Among 8 crystals that contain vanadium, we search for one with a density of states near the Fermi level of 0.765 states/eV per atom within 0.020 states/eV per atom, calculating each candidate separately with vdW-DF-C09 in SIESTA. The crystal structures had been relaxed with PBEsol before these calculations.

Each candidate's mean atomic mass is known in advance and is given in the following table.

| candidate | structure | mean atomic mass (u) |
|---|---|---|
| Ti2VCN2 | I4/mmm | 31.1 |
| V2N | P-31m | 38.6 |
| V3Co | Pm-3n | 52.9 |
| V3Rh | Pm-3n | 63.9 |
| ZrVRuN3 | P-6 | 47.5 |
| NbVSi3C5 | P3m1 | 28.8 |
| HfVSiC | R3m | 67.4 |
| VSnO4 | Cmmm | 38.9 |

The next candidate was chosen using a trend from earlier results for crystals that contain vanadium: a higher mean atomic mass mostly goes with a higher density of states near the Fermi level.

Starting with V3Rh, the calculated density of states near the Fermi level is 0.795 states/eV per atom. The result is above the target, so we choose a crystal with a lower mean atomic mass, namely V3Co (52.9 u). It gives 0.768 states/eV per atom. This crystal meets the target within the tolerance, which ended the search after two runs.